This memo sets out a search among 8 crystals that contain magnesium for a Debye temperature of 696 K within 20 K, calculating one candidate at a time with PBEsol in VASP 6.6.1. The following table gives the known mean atomic mass for every candidate.

| candidate | mean atomic mass (u) |
|---|---|
| NaMgSb (P4/nmm) | 56 |
| Mg3Zn3Te5Se (P31m) | 82 |
| Mg3SeO6 (R-3) | 25 |
| MgZnS2 (P3m1) | 38 |
| Mg2HgC3N6 (C2/m) | 31 |
| SrMg3O4 (Pm-3m) | 28 |
| Mg5Zn2O7 (R-3m) | 26 |
| Ca2MgAsN (P4/mmm) | 39 |

For crystals that contain magnesium, previous results indicate that the Debye temperature is mostly lower where the mean atomic mass is higher. The choice of the next candidate follows this trend.

Starting with Mg2HgC3N6, the Debye temperature comes out at 360 K.

Next comes Mg3SeO6, chosen for its lower mean atomic mass of 25 u because the last result was too low, and it yields 692 K.

This crystal meets the requirement, and no further candidates need checking.